The aim is to find the pressure at which InCu3O2 (R-3m) attains a lattice parameter c of 9.721 Å, to within 0.006 Å. Calculations with PET-OMAD-S in UPET 0.3.1 provide the answer. Only the settings 0, 2.5, 5, 7.5 and 10 GPa enter the calculations, so the answer must come from among them.

We begin at 2.5 GPa and obtain 9.795 Å. The search now has a value that is too high. Because pressure usually shortens the lattice parameters, it turns to 7.5 GPa, and this run produces 9.725 Å. With this result inside the tolerance, the search concludes.